We determine the biaxial strain in the (001) plane at which Zr2CuSb3 (P-4m2) attains a mean nearest-neighbour distance of 2.90 Å to within 0.01 Å, using PBEsol in VASP. The accessible settings are restricted to -1, 0, +1 and +2 %.

The first run, at -1 %, gives 2.84 Å.

0 % is chosen next because the value is too low and stretching a crystal usually moves its atoms apart. This run gives 2.86 Å.

The last two results, joined by a straight line, meet the target at roughly +2.0 %. At +2 %, the nearest setting, the calculation yields 2.90 Å.

The search is complete after three runs, since this value matches the target within the tolerance.

Below, the runs appear in the order in which they were made.

| strain (%) | mean nearest-neighbour distance (Å) |
|---|---|
| -1 | 2.84 |
| 0 | 2.86 |
| 2 | 2.90 |